Among 8 crystals of three elements, the aim is to find a crystal with an elastic constant C12 of 96.6 GPa, within 4.0 GPa. The calculations use vdW-DF2 in VASP 6.6.1 and treat one candidate at a time. The following table lists the volume per atom of each candidate, taken from earlier calculations.

\begin{tabular}{lrr}
\hline
candidate & structure & volume per atom (Å³) \\
\hline
Si7PbC8 & F-43m & 11.840 \\
CSO & R3m & 21.598 \\
LiBS2 & I-42d & 15.407 \\
SeCO & R3m & 24.436 \\
Si7SnC8 & F-43m & 11.593 \\
MnNiF6 & R-3 & 12.046 \\
MnCoF6 & R-3 & 12.426 \\
Si7GeC8 & F-43m & 11.086 \\
\hline
\end{tabular}

Since earlier results for crystals of three elements show that those with a larger volume per atom mostly have a lower elastic constant C12, the volume per atom of each candidate offered a guide to where its elastic constant C12 would lie.

For the first candidate, LiBS2, the calculated elastic constant C12 is 28.1 GPa. The result lies below the target. The next candidate therefore has a smaller volume per atom: Si7SnC8, at 11.593 Å³, which gives 94.1 GPa. This is the crystal sought, since its result meets the target of 96.6 GPa.